Among 11 crystals of space group R3m that contain nitrogen, a crystal with an effective electron mass of 0.321 mₑ, within 0.010 mₑ, is sought. Each candidate is calculated in turn with PBE using the unnamed plane-wave code.

Previously calculated values of band gap are as follows.

\begin{tabular}{lr}
\hline
candidate & band gap (eV) \\
\hline
Sc3AlGaN5 & 0.75 \\
SiGe4SnN8 & 1.40 \\
YSc2In2N5 & 1.26 \\
SrCaNCl & 2.15 \\
In3B2N5 & 0.41 \\
YAlGa2N4 & 0.88 \\
Sc3AlInN5 & 0.93 \\
BaCaNCl & 1.79 \\
YSc3GaN5 & 0.38 \\
YSc2Al2N5 & 0.38 \\
YSc5In2N8 & 0.67 \\
\hline
\end{tabular}

In earlier results for crystals of space group R3m that contain nitrogen, the effective electron mass is mostly larger when the band gap is larger. This relation is used to select the next candidate.

The calculation for YSc3GaN5, chosen first, gives an effective electron mass of 0.300 mₑ. Since the value falls short of the target, a crystal with a larger band gap is chosen next. This is In3B2N5, at 0.41 eV, which gives 0.088 mₑ. The result for In3B2N5 moved away from the target, contrary to the working rule, so the band gap does not determine the outcome alone. The search continues. Since the value falls short of the target, a crystal with a larger band gap is chosen next. This is YSc2In2N5, at 1.26 eV, which gives 0.564 mₑ. A linear estimate based on the last two results points to a band gap of about 0.83 eV, and YAlGa2N4, the nearest remaining candidate at 0.88 eV, yields 0.323 mₑ. The result agrees with the target of 0.321 mₑ within the tolerance. The search ends with this crystal.